**Finding the biaxial strain in the (0001) plane that gives Zn3Be2Se2S3 (R3m) a target mean nearest-neighbour distance**

The aim is to find the biaxial strain in the (0001) plane that brings the mean nearest-neighbour distance of Zn3Be2Se2S3 (R3m) to 2.2415 Å, with a tolerance of 0.0010 Å. Runs were done with PBEsol in VASP 6.6.1. The available settings are limited to -2.25, -1.5, -0.75 and 0 %.

A first calculation was made at 0 %, giving 2.2610 Å. The value so far is too high. Since stretching a crystal usually moves its atoms apart, the next run uses -1.5 %, which gives 2.2485 Å. The linear estimate based on the last two points is about -2.34 %. Since -2.25 % is the nearest setting that can be used, it was run next and yields 2.2419 Å. The target of 2.2415 Å is thus met within tolerance, and the search stops here.